The biaxial strain in the (110) plane at which the strain normal to the plane of Si (diamond) reaches -0.39 %, within 0.07 %, is sought by calculations with PBE in GPAW. No settings other than -1.5, -0.75, +0.75 and +1.5 % were considered in the runs.

The first calculation, at -1.5 %, results in 0.79 %.

It is known that a crystal that is stretched in a plane usually gets thinner across it. As the current value is too high, +0.75 % is run next and gives -0.35 %. This result lies within the tolerance, so no further runs are made.